### Os (hcp): setting the volume per atom by biaxial strain in the plane normal to [001]

The aim is to find the biaxial strain in the plane normal to [001] at which the volume per atom of Os (hcp) reaches 14.20 Å³, to within 0.04 Å³. Calculations with PBE in the unnamed code are used for this. Only the following settings can be calculated: -0.43, 0, +0.43 and +2.97 %.

A first run at 0 % yields 14.28 Å³. -0.43 % is chosen next because the value is too high and stretching a crystal usually gives it more volume. It gives 14.19 Å³. This is within the tolerance, so the search ends.